Our task is to find, among 12 films that contain gold, a crystal whose work function is 4.27 eV, within 0.07 eV. Each candidate is calculated in turn with PBEsol, using VASP 6.6.1.

We start from values of mean nearest-neighbour distance that were already calculated for every candidate:

\begin{tabular}{lrrr}
\hline
candidate & crystal structure & film & mean nearest-neighbour distance (Å) \\
\hline
Zr2Au(101) & I4/mmm & 15.7 Å & 2.93 \\
Mg6CdAu(10-11) & – & 7 Å, Au at the surface & 2.80 \\
AgAu(010) & Pmmn & 12.1 Å & 2.84 \\
InNi2AuBi(11-20) & P3m1 & 8.7 Å & 2.59 \\
AuPt(10-10) & R-3m & 4.9 Å & 2.65 \\
K2Au3(100) & Immm & 4.8 Å & 2.99 \\
AuPd2(111) & – & 7 Å, Pd at the surface & 2.78 \\
Hf2Au(001) & I4/mmm & 5.8 Å & 2.89 \\
LuAu(110) & CsCl type & 9.8 Å & 2.91 \\
CdAu(11-20) & R-3m & 6.0 Å & 2.74 \\
In10Au2Hg3(100) & – & 9 Å, Au at the surface & 2.95 \\
TiAu6(111) & – & 13 Å, Ti at the surface & 2.68 \\
\hline
\end{tabular}

Earlier results for films that contain gold show that those with a larger mean nearest-neighbour distance mostly have a smaller work function. We use this to guide the choice.

The search opens with Mg6CdAu(10-11). Its work function is 3.79 eV. This is too low, so we turn to a crystal with a smaller mean nearest-neighbour distance: CdAu(11-20), whose mean nearest-neighbour distance is 2.74 Å. It gives 4.28 eV. This is the crystal we were looking for, and the search ends here after two runs.